# Finding the strain along [010] under uniaxial stress that gives VPb2SbO6 (Pmm2) its desired volume per atom

Calculations with SevenNet-0, performed in SevenNet 0.13.0, are used to locate the strain along [010] under uniaxial stress at which VPb2SbO6 (Pmm2) has a volume per atom of 13.503 Å³, within 0.007 Å³. Within this study, a crystal can be computed at -1, -0.5, 0, +0.5 and +1 % only.

A first calculation at 0 % yields 13.483 Å³.

It is well established that stretching a crystal usually gives it more volume. As the current result was too low, the setting +0.5 % was the sensible next choice, and it returned 13.516 Å³.

The target of 13.503 Å³ lies between the results for 0 % and +0.5 %, two settings that sit next to each other, and both fall outside the tolerance. The better of them is +0.5 %, with 13.516 Å³. Were a setting between them available, linear interpolation indicates it would lie near +0.30 %.